**Screening films that contain germanium for ionisation energy**

Calculations with PBEsol in Quantum ESPRESSO, carried out for one candidate at a time, are used to find which of 10 films that contain germanium has an ionisation energy of 8.304 eV within 0.100 eV.

The table below lists the mean nearest-neighbour distance of each candidate, taken from earlier calculations.

```
candidate          crystal structure    film  mean nearest-neighbour distance (Å)
TiGeO4(001)                   I4_1/a  10.2 Å                                 1.84
SiGeO4(110)                   C222_1  14.9 Å                                 1.65
Mg2Ge3O8(100)                   C2/m   4.9 Å                                 1.88
ZrGeO4(100)                     Cmmm   6.5 Å                                 1.89
Ge2N2O(110)                   Cmc2_1   4.9 Å                                 1.76
GePb4Te4Se(11-20)                R3m   4.4 Å                                 2.88
ZnGeN2(010)                   P2_1/c  12.7 Å                                 1.87
GeSnPbC(11-20)                  P3m1   8.1 Å                                 2.29
CdGeN2(11-20)                   P3m1   9.8 Å                                 1.91
SiGeN2O(001)                    P2_1   9.6 Å                                 1.70
```

The choice of candidates rests on a trend seen in earlier results for films that contain germanium, where a larger mean nearest-neighbour distance mostly comes with a lower ionisation energy. The first candidate is Mg2Ge3O8(100), with an ionisation energy of 5.228 eV. As the result falls short of the target, the next candidate has a smaller mean nearest-neighbour distance. This is SiGeO4(110), at 1.65 Å, which gives 8.293 eV. With its result inside the tolerance, this crystal is the one sought, and no further candidates are examined.